### Finding the biaxial strain in the (110) plane at which SnO2 (P4_2/mnm) reaches a given density

Aim: find the biaxial strain in the (110) plane at which SnO2 (P4_2/mnm) has a density of 6.718 g/cm³ (tolerance 0.020 g/cm³). Method: rigid-ion Morse, run in LAMMPS. We are restricted to -1.2, 0, +1.2 and +2.4 %. Any other setting cannot be run.

Starting at 0 % gives 6.971 g/cm³. The result is too high, and stretching a crystal usually lowers its density. Moved to +2.4 % accordingly, which gives 6.715 g/cm³. This is close enough to 6.718 g/cm³, so the search ends here, after two runs. For exactly 6.718 g/cm³, interpolation between the runs gives a setting of about +2.37 %.